### Target volume per atom for Ta4CrC5 (R-3m): search over biaxial strain in the (10-10) plane

This search targets a volume per atom of 10.49 Å³, within 0.01 Å³, for Ta4CrC5 (R-3m), varying the biaxial strain in the (10-10) plane. All runs use PBEsol in VASP. Runs can be performed at -1.5, -1, -0.5 and 0 %, and at no other setting.

The search starts at -1.5 %, with a result of 10.28 Å³. It is known that stretching a crystal usually gives it more volume. As the value was too low, the search moved to -1 %, and the result was 10.35 Å³.

A linear estimate based on the last two runs points to about 0.00 %, and the nearest available setting, 0 %, yields 10.49 Å³. The result agrees with the target of 10.49 Å³ within the tolerance, so no further runs were made.